### Crystals that contain aluminium screened for a prescribed effective electron mass

An effective electron mass of 0.19 mₑ, within 0.01 mₑ, is the target of this search among 11 crystals that contain aluminium. For each candidate, the effective electron mass is obtained from a separate r2SCAN+D3(BJ) calculation in GPAW. The crystal structures used here had been relaxed beforehand with r2SCAN. Earlier calculations provide the band gap for each candidate. These values are collected below.

```
candidate    structure  band gap (eV)
AlGa5N6             R3          2.872
Al4As3P           Pmm2          1.665
Al6SbAs3P2        P3m1          0.823
Al2SbAs           P3m1          0.883
AlGa2In3P6          Cm          1.406
AlGaIn2Sb4          Cm          0.380
Al2Ga4As3P3       P3m1          1.285
AlAuSe2          I-42d          0.634
AlGaIn2P4           Cm          1.668
Al3GaSbAs3        Amm2          0.526
ZnAlAsS            R3m          1.814
```

Among crystals that contain aluminium, earlier results show that the effective electron mass is mostly larger where the band gap is larger. The candidates are chosen with this in mind.

The first candidate is AlAuSe2, for which an effective electron mass of 0.10 mₑ is obtained. The last result falls short of the target. A candidate with a larger band gap is therefore calculated: AlGa2In3P6 (1.406 eV), which yields 0.14 mₑ. A larger band gap is sought in the next candidate because the last result lies below the target. This leads to ZnAlAsS, with 1.814 eV, which gives 0.20 mₑ. This is within the tolerance around the target of 0.19 mₑ, so this crystal is the one sought. The search is ended after three runs.